The question was which of these 12 crystals that contain oxygen has a bulk modulus of 107 GPa, give or take 6 GPa. I ran the candidates one by one with PBE in Quantum ESPRESSO 7.5. From earlier calculations, the candidates have the following formation energies.

```
candidate                  formation energy (eV/atom)
Ba2SrPbO (P4/mmm)                             -1.3878
Na2O (antifluorite)                           -1.1879
TiO2 (P4_2/mnm)                               -3.0282
Ca3PbO (Pm-3m)                                -1.5604
Si2N2O (Cmc2_1)                               -1.6348
SrMoO3 (cubic perovskite)                     -2.3962
Ba2TaAlO6 (P4/mmm)                            -2.9329
Na2ZnGeO4 (C2/m)                              -1.5883
VPO4 (I-4)                                    -2.1691
NaLuO2 (I4_1/amd)                             -2.8609
BaSrSO (P4/mmm)                               -2.1790
Cs3NbO8 (I-42m)                               -1.4080
```

Earlier results help here. For crystals that contain oxygen, those with a higher formation energy mostly show a lower bulk modulus. So the formation energy guides the search. First up was Si2N2O. The result was 131 GPa. That is too high, so I picked a crystal with a higher formation energy: Ba2SrPbO, at -1.3878 eV/atom. It gave 37 GPa. From the last two results, a linear estimate suggests a formation energy of about -1.5717 eV/atom. So I ran Ca3PbO, whose formation energy of -1.5604 eV/atom is closest. That gave 52 GPa. The result was below the target. So I went to a lower formation energy and chose Na2ZnGeO4 (-1.5883 eV/atom). That gave 110 GPa. That matches 107 GPa within the tolerance. This is the one. It took four runs.